Screening crystals of four elements by band gap

To find a band gap of 2.3 eV, within 0.2 eV, among 15 crystals of four elements, we evaluate the candidates one at a time with HSE06 in VASP. A prior relaxation with r2SCAN supplies the crystal structures for these calculations. For every candidate, the mean atomic mass is available beforehand and appears in the table below.

```
candidate   structure  mean atomic mass (u)
TiAlCoRu        F-43m                 58.71
Al5SbAs2P2       Imm2                 46.85
Sc3Ga2InN6       C2/m                 39.43
Sc3AlIn3N7         Cm                 43.17
YTi2AuO6       Pmn2_1                 47.76
CdCu2SnSe4       Aem2                 84.26
NaLaZr2O6       Fm-3m                 44.03
LuYTa2O8           P2                 62.81
HfSi2GeO8          Pm                 36.27
TiCoSiGe       Pmn2_1                 51.88
Na6SbPTe8        Amm2                 81.97
LaMgScO4         Aem2                 38.88
NaCu2SbS4       I-42m                 50.01
YAlIn2N4          I-4                 50.19
ZnCdTeSe         Pmm2                 96.09
```

For crystals of four elements, earlier results link a higher mean atomic mass to a smaller band gap in most cases, and the search relies on this link. The first candidate is CdCu2SnSe4, and its band gap is 0.0 eV. The value lies below the target, and TiAlCoRu, with a lower mean atomic mass of 58.71 u, comes next. The calculation yields 0.8 eV. That is too low, so the next candidate has a lower mean atomic mass: NaLaZr2O6, at 44.03 u. It gives 4.4 eV. The last two results, joined by a straight line, reach the target at a mean atomic mass of about 52.59 u. Next comes TiCoSiGe, the closest left at 51.88 u, which gives 0.0 eV. A linear estimate calls for a mean atomic mass of about 47.78 u. The nearest candidate still untried is YTi2AuO6, at 47.76 u, and its result is 2.6 eV. The value lies above the target, and YAlIn2N4, with a higher mean atomic mass of 50.19 u, comes next. The calculation yields 2.2 eV. This meets the target of 2.3 eV, so this crystal is the one sought.